Matching a wanted minimum direct gap within films that contain tellurium

Which of 13 films that contain tellurium has a minimum direct gap of 0.502 eV, within 0.060 eV? The minimum direct gap is calculated with PBEsol in VASP 6.6.1, one candidate at a time. Earlier calculations provide the mean nearest-neighbour distance for each candidate, as listed in the table.

| candidate | crystal structure | film | mean nearest-neighbour distance (Å) |
|---|---|---|---|
| ZnCdTeSe(11-20) | R3m | 6.5 Å | 2.4990 |
| BiSbTe(11-20) | P3m1 | 6.6 Å | 2.9194 |
| Mg3Zn2CdTe6(10-10) | P31m | 13.4 Å | 2.6682 |
| CdTe(10-10) | – | 12 Å, Te at the surface | 2.7693 |
| Cd5TeS4(11-20) | R3m | 8.4 Å | 2.5058 |
| Zn4CdTe2Se3(11-20) | R3m | 8.3 Å | 2.4798 |
| MgZn2Te3(11-20) | P3m1 | 6.5 Å | 2.6176 |
| GeSnTeSe(11-20) | R3m | 4.2 Å | 2.6596 |
| SbTe(10-10) | P-3m1 | 5.0 Å | 2.8148 |
| LiSbTe2(10-10) | P-3m1 | 7.4 Å | 2.8436 |
| Te2Se(100) | C2 | 10.8 Å | 2.6509 |
| Mg5Zn5Te4Se6(11-20) | – | 10 Å, Te at the surface | 2.4939 |
| Sb2TeSeS(010) | P2_1/m | 8.1 Å | 2.5644 |

The choice follows a trend seen in earlier results for films that contain tellurium. Those with a larger mean nearest-neighbour distance mostly have a smaller minimum direct gap.

We start with LiSbTe2(10-10). The calculated minimum direct gap is 0.940 eV. This is too high. So a crystal with a larger mean nearest-neighbour distance is next: BiSbTe(11-20), with a mean nearest-neighbour distance of 2.9194 Å. It gives 0.463 eV. This crystal meets the target of 0.502 eV. No more candidates need testing.